The question is which of 9 crystals of space group Pm that contain bromine has a shear modulus of 7 GPa, within 1 GPa. The shear modulus was calculated for one candidate at a time, with PBEsol in the unnamed code. For each candidate, the formation energy from earlier calculations is as follows.

| candidate | formation energy (eV/atom) |
|---|---|
| Bi4IBr3O4 | -1.118 |
| Ca4BrClF6 | -3.505 |
| La2BrCl5 | -2.459 |
| Cs2Ag4IBrCl4 | -0.967 |
| LaBr2Cl | -2.303 |
| YCd2BiBr2O4 | -1.690 |
| La2Br5Cl | -2.252 |
| Cs3RbPb4Br12 | -1.421 |
| CsKAg4IBrCl4 | -0.941 |

Earlier results for crystals of space group Pm that contain bromine show that those with a higher formation energy mostly have a lower shear modulus, and this is used to guide the choice of candidates. Starting with Ca4BrClF6, the result is 21 GPa. The value is too high. Moving to a higher formation energy, the next candidate was Cs3RbPb4Br12, with -1.421 eV/atom, and it gave 7 GPa. That matches the target of 7 GPa, so this crystal is the one looked for.